Calculations with TPSS, run in VASP, are used here to find which of 16 crystals that contain oxygen has a mean nearest-neighbour distance of 1.8915 Å, within a tolerance of 0.0200 Å, testing one candidate at a time. To guide the choice, the table below gives the mean atomic mass of each candidate, which is known in advance.

| candidate | structure | mean atomic mass (u) |
|---|---|---|
| Ba2TaGaO6 | P4/mmm | 62.13 |
| LiInO2 | I4_1/amd | 38.44 |
| Ba2NbAlO6 | Pmm2 | 49.05 |
| ScTaPb2O6 | Fm-3m | 73.63 |
| MgCdSnO3 | Pmm2 | 50.57 |
| SrTi3O6 | R32 | 32.72 |
| Al3InO6 | C2/m | 29.18 |
| LiYO2 | I4_1/amd | 31.96 |
| SrCaO2 | P4/mmm | 39.92 |
| Sr2TiSnO6 | P4/mmm | 43.78 |
| BaSrZr2O6 | P4/mmm | 50.34 |
| K2ZrRuO6 | Fm-3m | 36.65 |
| AlGa3O6 | R3 | 33.21 |
| MgTiO3 | R3c | 24.03 |
| Sc2GaInO6 | R3 | 37.04 |
| GeO2 | Pbca | 34.88 |

For crystals that contain oxygen, earlier results suggest a useful rule: where the mean atomic mass is higher, the mean nearest-neighbour distance is mostly larger too. This helps decide which candidate to try. For LiInO2, tried first, the mean nearest-neighbour distance is 2.1872 Å. To bring the value down toward the target, we take MgTiO3, with a lower mean atomic mass of 24.03 u. Its result is 1.9107 Å. That result lies within the tolerance, which makes this crystal the one being sought. The search ends after two runs.